Runs with SevenNet-l3i5+D3(BJ) in SevenNet are used to pin down the strain along [010] under uniaxial stress at which the volume per atom of MgSnO2 (Imma) equals 16.76 Å³, to within 0.01 Å³. Runs can only be done at 0, +0.5, +1 and +1.5 %. Nothing in between is available.

We begin at 0 %, which gives 16.65 Å³. Current result too low. Physically, stretching a crystal usually gives it more volume. That points towards +0.5 %, which returns 16.69 Å³. The last two runs, joined by a straight line, point to roughly +1.37 %. Running at +1.5 %, the nearest available, gives 16.76 Å³. That is near enough to 16.76 Å³. Search finished after three runs.